Among 14 crystals that contain mercury, I want one whose band gap is 1.35 eV, within 0.10 eV. I run HSE06@PBE in GPAW 26.7.0, one candidate after another. The structures were relaxed beforehand with r2SCAN.

I already have the mean atomic mass for each candidate. It is listed here:

| candidate | mean atomic mass (u) |
|---|---|
| Zn2BeHg3Te6 (Cm) | 125.6 |
| Mg3HgF8 (P2/m) | 35.5 |
| CdHg5Se6 (P1) | 132.4 |
| Zn5HgSe2S4 (Cm) | 67.8 |
| ZnCdHgTe3 (Cm) | 126.9 |
| Al2HgTe4 (I-4) | 109.3 |
| Zn3CdHg2S6 (P1) | 75.2 |
| Na2HgI4 (I-4) | 107.7 |
| ZnCd2HgSe4 (Pm) | 100.8 |
| Na2HgS2 (I4/mmm) | 62.1 |
| SrHgO2 (R-3m) | 80.1 |
| Zn3HgSe2S2 (Pmm2) | 77.3 |
| ZnBe5Cd3Hg3S12 (P31m) | 59.8 |
| HgPb2B2O6 (R-3m) | 66.6 |

My choice follows earlier results for crystals that contain mercury, in which the band gap is mostly smaller where the mean atomic mass is higher.

Zn5HgSe2S4 comes first. It gives 1.83 eV. Too high. Moving to a higher mean atomic mass, the next choice is SrHgO2 (80.1 u), which yields 3.89 eV. SrHgO2 went the wrong way, contrary to the rule of thumb. The mean atomic mass does not decide everything. The search goes on. The next candidate, CdHg5Se6, has a higher mean atomic mass of 132.4 u, chosen because the last result was too high. Its result is 1.39 eV. So this is the one, and I stop here.